Calculations with LAK, run in VASP, are used to locate the biaxial strain in the (001) plane at which the minimum direct gap of WSnO5 (Pm) comes to 1.415 eV, with a tolerance of 0.009 eV. For the structures themselves, a prior relaxation with PBEsol was used. Calculations are available at -1, -0.5, 0, +0.5 and +1 % and at no other settings.

We begin at 0 %, where the calculation yields 1.295 eV. With only one value, and that one below the target, the direction of the next step is not yet known. A run at +0.5 % is therefore added, giving 1.249 eV. A linear estimate from the last two results puts the target near −1.30 %. The closest setting that can be used is −1 %, where the result is 1.409 eV. Since this falls within the tolerance, the search is complete.